### BaO2 (Pnma): setting the minimum direct gap by changing the pressure

At which pressure does the minimum direct gap of BaO2 (Pnma) reach 4.207 eV, within 0.009 eV? Calculations with LAK in VASP 6.6.1 answer this. Before these calculations, the structures had been relaxed with r2SCAN. Only the values 0, 1.5, 3 and 4.5 GPa can be sampled in the calculations.

The first run, at 0 GPa, gives 4.153 eV.
Run one used the outermost setting, and the value came out too low. The remaining settings are all on one side. The search moved to 3 GPa. This run gave 4.267 eV.
The last two runs, joined by a straight line, point to about 1.4 GPa. At 1.5 GPa, the nearest available setting, the result is 4.210 eV.
This meets the target of 4.207 eV within the tolerance. The search ends.